Here, PET-OMat-S+D3(BJ) calculations in UPET 0.3.1 locate the pressure that gives H10C15O2 (P-1) a minimum optical phonon frequency of 56.68 cm⁻¹ to within 0.70 cm⁻¹. Runs are possible at 0, 0.5, 1 and 2 GPa only.

The first run, at 0 GPa, gives 41.65 cm⁻¹. The first result, from a setting at the end of the range, lies below the target. The remaining settings all lie on one side, and the search picks 0.5 GPa from them. This run returns 46.60 cm⁻¹. A linear estimate from the last two runs puts the target near 1.52 GPa. The run at 2 GPa, the closest setting available, gives 56.37 cm⁻¹. This result is close enough to 56.68 cm⁻¹, and the search ends after three runs.